Which of 9 crystals that contain rubidium has a band gap of 1.1 eV, within 0.1 eV, is determined by calculating the band gap for one candidate at a time with LDA in GPAW. The crystal structures had been relaxed beforehand with PBEsol. For every candidate, the mean atomic mass is available in advance, as listed here.

| candidate | mean atomic mass (u) |
|---|---|
| RbTlO2 (R-3m) | 80.46 |
| RbAlO2 (Fd-3m) | 36.11 |
| RbLuTe2 (R-3m) | 128.91 |
| RbCl (rock salt) | 60.46 |
| RbKMg2F6 (P4/mmm) | 28.72 |
| RbYTeO (Pmm2) | 79.49 |
| RbLuS2 (R-3m) | 81.14 |
| RbLuSe2 (R-3m) | 104.59 |
| RbI (CsCl type) | 106.18 |

The choice is guided by earlier results for crystals that contain rubidium, in which a higher mean atomic mass mostly came with a smaller band gap.

1. A value of 2.0 eV is calculated for the first candidate, RbLuS2.
2. As the last value lies above the target, RbLuSe2, with a higher mean atomic mass of 104.59 u, follows. It yields 1.7 eV.
3. With the result too high, RbI is calculated next, as its mean atomic mass of 106.18 u is higher. The value obtained is 3.1 eV.
4. A step away from the target is seen for RbI, against the rule of thumb. The mean atomic mass is thus not all that matters. The search is resumed. A higher mean atomic mass is sought because the last value is too high. The candidate RbLuTe2 (128.91 u) is taken and gives 1.1 eV.

This is the crystal that was looked for. The search is concluded after four runs.